## Target change in volume per atom within a group of gold-doped crystals

Question: which of 10 gold-doped crystals has a change in volume per atom of 1.31 %, within 0.07 %? The change in volume per atom is calculated with PBEsol in the unnamed plane-wave code, one candidate at a time.

The table below gives the distance to the site's neighbours of every candidate. These values come from earlier calculations.

| candidate | crystal structure | defect | mean distance to neighbours (Å) |
|---|---|---|---|
| Ca3Ag3SbAs2 | P-62m | Au-doped, cell of 54 atoms | 3.135 |
| Ga3Pt2 | P-3m1 | Au-doped, cell of 30 atoms | 2.780 |
| Mg5ZnO6 | Amm2 | Au-doped, cell of 48 atoms | 2.236 |
| ZnS | R3m | Au-doped, cell of 30 atoms | 2.427 |
| SnPbSe2 | P1 | Au-doped, cell of 24 atoms | 2.917 |
| Mg2Pd3O8 | P6_3mc | Au-doped, cell of 26 atoms | 2.113 |
| HfSiO4 | I4_1/amd | Au-doped, cell of 48 atoms | 2.275 |
| Ga5Ni | I4/mcm | Au-doped, cell of 24 atoms | 2.696 |
| HgPt5P | P4/mmm | Au-doped, cell of 28 atoms | 2.877 |
| Mg2InSbN4 | Pmn2_1 | Au-doped, cell of 32 atoms | 2.268 |

For gold-doped crystals, earlier results indicate that the change in volume per atom is mostly smaller where the distance to the site's neighbours is larger. The search uses this to decide which candidate to try.

First candidate: Au-doped ZnS, with 0.75 %.

This is too low. The next candidate is Au-doped HfSiO4, whose distance to the site's neighbours is smaller, at 2.275 Å. It gives -0.02 %.

The rule of thumb fails for Au-doped HfSiO4. Its result lies further from the target. Other things than the distance to the site's neighbours matter too. Search continues. Since the value is too low, the next candidate should have a smaller distance to the site's neighbours. Au-doped Mg2Pd3O8 (2.113 Å) is chosen and gives 1.33 %.

This is the one that was looked for, with the target of 1.31 % met.